Target volume per atom of SiGeO4 (Cmmm): scan over strain along [001] under uniaxial stress

This search looked for the strain along [001] under uniaxial stress at which SiGeO4 (Cmmm) had a volume per atom of 8.835 Å³, within 0.006 Å³. All runs used MACE-MPA-0 in MACE. Runs were limited to -1.2, 0, +1.2 and +2.4 %, and the answer was sought among these settings only.

A first run was made at 0 %. It gave 8.870 Å³. The result was too high, and it is known that stretching a crystal usually gives it more volume. The search therefore moved to −1.2 %, which gave 8.834 Å³. This result, 8.834 Å³ at −1.2 %, met the target, and the search was complete after two runs.